### Searching crystals that contain tin for a target minimum direct gap

The search asks which of 10 crystals that contain tin has a minimum direct gap of 0.96 eV, within 0.03 eV. The minimum direct gap is calculated with LDA (VWN) in FLEUR MaX-R8.1, one candidate at a time. The calculations start from crystal structures that had previously been relaxed with r2SCAN+rVV10.

The table below gives the mean atomic mass of each candidate, which was already known before the search began.

| candidate | structure | mean atomic mass (u) |
|---|---|---|
| SnPbSeS | Amm2 | 109.24 |
| SnS | Pnma | 75.38 |
| GeSnTeSe | Pm | 99.48 |
| PtSnS4 | P2/m | 73.67 |
| SnS2 | P6_3mc | 60.94 |
| GeSnSeS | P2_1/m | 75.59 |
| SnSb2Te4 | R-3m | 124.66 |
| Ge3SnTeSe3 | Pm | 87.64 |
| CdSnO2 | P4mm | 65.78 |
| SnS | Cmcm | 75.38 |

Earlier results for crystals that contain tin show that those with a higher mean atomic mass mostly have a smaller minimum direct gap, and this guided the choice of candidates.

A first calculation, for SnS (Cmcm), returns 0.65 eV. That result is too low, so the next candidate is a crystal with a lower mean atomic mass: SnS2, whose mean atomic mass is 60.94 u. It gives 1.36 eV. From a straight line through the previous two points, the target should correspond to a mean atomic mass of about 69.08 u. The candidate nearest to this is CdSnO2, with 65.78 u, which gives 0.95 eV. That result matches the target of 0.96 eV, so this crystal is the one that was sought.